This search varies the biaxial strain in its plane for ZrHfS4 (single layer). The target is a minimum direct gap of 1.14 eV, give or take 0.02 eV. The calculations use LDA in Quantum ESPRESSO. Before these calculations, the structures had been relaxed with PBEsol. Runs are possible only at -1, 0, +1 and +2 %.

First run: at 0 %, the value is 1.01 eV. This lies below the target. A second run at +2 % should show which way to go. It yields 1.24 eV. A straight line through the two latest points suggests +1.1 %. Running at +1 %, as close as the settings allow, gives 1.13 eV. The result lies within the tolerance. No further runs are needed.